This search looks among 11 crystals that contain aluminium for one whose longitudinal speed of sound is 8.79 km/s within 0.20 km/s, calculating candidates one by one with PET-OMat-S in UPET 0.3.1. Each candidate's mean atomic mass, already known, appears in the table below.

| candidate | mean atomic mass (u) |
|---|---|
| ScAl2GaN4 (P4/mmm) | 28.08 |
| Al2NiCu (P-6m2) | 44.05 |
| AlCu2Mo3 (P4/mmm) | 73.65 |
| AlIn2Sb3 (P3m1) | 103.65 |
| Sc4AlN5 (C2/m) | 27.68 |
| Al8CoNi3 (Pm-3m) | 37.57 |
| Al6NiPt3Ru2 (Cm) | 84.00 |
| AlGa2SbP2 (P3m1) | 58.36 |
| Al2AuPt (P2_1/c) | 111.50 |
| Al2Ga3BN6 (P3m1) | 29.83 |
| ZrHfAl2Pd2 (P-62m) | 89.42 |

Since earlier results for crystals that contain aluminium show a higher mean atomic mass mostly accompanying a lower longitudinal speed of sound, the search among them relied on this tendency.

Starting with Al2NiCu, the calculated longitudinal speed of sound is 6.16 km/s.

The value falls short of the target, so the next candidate has a lower mean atomic mass. This is Sc4AlN5, with 27.68 u, and it gives 9.66 km/s.

The straight line through the last two points reaches the target at a mean atomic mass near 31.75 u, and Al2Ga3BN6, whose mean atomic mass of 29.83 u is closest among those left, yields 8.71 km/s.

This crystal therefore meets the target of 8.79 km/s, which completes the search after three runs.